Crystals of space group R-3m: search for a given bulk modulus

Goal: find among 8 crystals of space group R-3m a crystal whose bulk modulus is 169.8 GPa, within 6.0 GPa. Each candidate was calculated separately with WC in SIESTA.

Each candidate's volume per atom had been calculated earlier. These values are given below.

| candidate | volume per atom (Å³) |
|---|---|
| KPb3 | 32.02 |
| Sr2AsBr | 32.10 |
| LiSbSe2 | 22.80 |
| MgSnN2 | 11.55 |
| Hg2SeS | 21.62 |
| Na4HgAs2 | 27.87 |
| MgGeN2 | 9.75 |
| MgPbN2 | 12.77 |

Earlier results for crystals of space group R-3m showed that those with a larger volume per atom mostly have a lower bulk modulus. This guided the choice of candidates.

The first candidate was Hg2SeS, and its bulk modulus came out as 87.6 GPa. This was too low, so a crystal with a smaller volume per atom came next: MgGeN2, whose volume per atom is 9.75 Å³. It gave 183.2 GPa. A straight line through the last two results put the target at a volume per atom of about 11.41 Å³. The nearest remaining candidate was MgSnN2 (11.55 Å³), which gave 158.2 GPa. No crystal was found. The rule used for the search, together with the results up to that point, placed the required volume per atom between 9.75 Å³ and 11.55 Å³. None of the remaining candidates had a value there. Of the crystals computed, MgSnN2 came closest, with 158.2 GPa.